We want to find which of 13 crystals that contain selenium has a minimum direct gap of 1.197 eV, within 0.070 eV. We calculate the minimum direct gap for one candidate at a time with r2SCAN in VASP. From earlier calculations, I already know the formation energy of every candidate:

```json
[
  {"candidate": "Sn2Pb3Te4Se", "structure": "R3m", "formation energy (eV/atom)": -0.441},
  {"candidate": "Sn2PbTe2Se", "structure": "P3m1", "formation energy (eV/atom)": -0.390},
  {"candidate": "MgZn2Se3", "structure": "P3m1", "formation energy (eV/atom)": -1.041},
  {"candidate": "BeCd4Te3Se2", "structure": "Cm", "formation energy (eV/atom)": -0.605},
  {"candidate": "MgCd5SeS5", "structure": "P31m", "formation energy (eV/atom)": -0.925},
  {"candidate": "Zn5TeSe2S2", "structure": "I-4m2", "formation energy (eV/atom)": -0.814},
  {"candidate": "Cd4SeS3", "structure": "C2/m", "formation energy (eV/atom)": -0.692},
  {"candidate": "Mg4Se3S", "structure": "P-6m2", "formation energy (eV/atom)": -1.468},
  {"candidate": "Hg2Pb6Se5S3", "structure": "Pm", "formation energy (eV/atom)": -0.545},
  {"candidate": "CsInSe", "structure": "Cmcm", "formation energy (eV/atom)": -0.592},
  {"candidate": "K3SbSe4", "structure": "R3c", "formation energy (eV/atom)": -1.031},
  {"candidate": "Cd4SeS3", "structure": "P3m1", "formation energy (eV/atom)": -0.781},
  {"candidate": "AlAgSeS", "structure": "I2_12_12_1", "formation energy (eV/atom)": -0.828}
]
```

Earlier results for crystals that contain selenium show that those with a higher formation energy mostly have a smaller minimum direct gap. I use this to guide the choice. The search opens with AlAgSeS, which gives 2.161 eV. With the result above the target, we turn to a higher formation energy. The candidate Sn2Pb3Te4Se has a formation energy of −0.441 eV/atom and gives 0.545 eV. Drawing a straight line through the last two points, we find the target at a formation energy of roughly −0.597 eV/atom. We choose CsInSe, whose formation energy of −0.592 eV/atom lies closest, and obtain 0.529 eV. With CsInSe, the result moves the wrong way, contrary to the rule of thumb. This shows that more than the formation energy matters, so we keep searching. Since the last value is too low, the next candidate is Zn5TeSe2S2, with a lower formation energy of −0.814 eV/atom. We obtain 1.671 eV. We fit a straight line to the last two results and obtain a formation energy of about −0.722 eV/atom for the target. The closest remaining candidate, Cd4SeS3 (C2/m) with −0.692 eV/atom, gives 0.407 eV. A linear estimate from the last two results points to a formation energy of about −0.768 eV/atom. Cd4SeS3 (P3m1) comes closest among those left, with −0.781 eV/atom, and gives 1.257 eV. The search stops here, after six runs, because this crystal meets the target closely enough.